The question is at which biaxial strain in the (0001) plane the in-plane stress of WTeS (P-6m2) reaches -6.807 GPa, within 0.600 GPa. I answered it with LDA calculations in Quantum ESPRESSO. The setup allows runs at -2.4, -1.2, +1.2 and +2.4 % and at no other settings.

I started at +2.4 %, which gives 4.818 GPa. The value so far is too high. Since more stretching needs more tensile stress, the next run was +1.2 %, which gave 2.626 GPa. Right direction, too short a step. Going further, to -1.2 %, gives -3.288 GPa. From a straight line through the last two points, the target falls at about -2.6 %. At -2.4 %, the nearest setting, the result is -6.716 GPa. This meets the target of -6.807 GPa within the tolerance, and the search stops after four runs.